Screening crystals that contain antimony by band gap

A band gap of 3.4 eV, to within 0.1 eV, is wanted from among 10 crystals that contain antimony. The band gap is worked out in the unnamed code with r2SCAN+rVV10, one crystal at a time. The mean atomic mass of each candidate is already known and is listed below.

```
candidate     structure  mean atomic mass (u)
CoSb3      skutterudite                 106.1
Sb2Te3      tetradymite                 125.3
Ge2Sb2Te5            Cm                 114.1
BaPtSb            P-6m2                 151.4
GeSb4Te7          P-3m1                 121.1
AgSbTe2            R-3m                 121.2
InSb              Fm-3m                 118.3
Sb2O3             Fd-3m                  58.3
GaSb        zinc blende                  95.7
CoSb          NiAs type                  90.3
```

For crystals that contain antimony, earlier results link a higher mean atomic mass with a smaller band gap in most cases. That trend steers the choice of candidate.

The search starts with GaSb, whose band gap comes out at 0.5 eV.

The result falls short. Choosing a lower mean atomic mass leads to Sb2O3 (58.3 u), which gives 3.4 eV.

The crystal matches the target of 3.4 eV, so no further crystals need checking.